**Finding the strain along [010] under uniaxial stress that gives HfGe3O8 (Immm) a chosen uniaxial stress**

This search looks for the strain along [010] under uniaxial stress that gives HfGe3O8 (Immm) a uniaxial stress of -5.31 GPa, to within 0.50 GPa. Each run is a PBEsol calculation in GPAW 26.7.0. Runs can be made at -1.5, -0.75, +0.75 and +1.5 % only.

At +0.75 %, the first result is 2.59 GPa.

So far the value was too high. The search moved to -1.5 % because more stretching needs more tensile stress. This run gave -5.51 GPa.

This is close enough to the target. The search took two runs in all.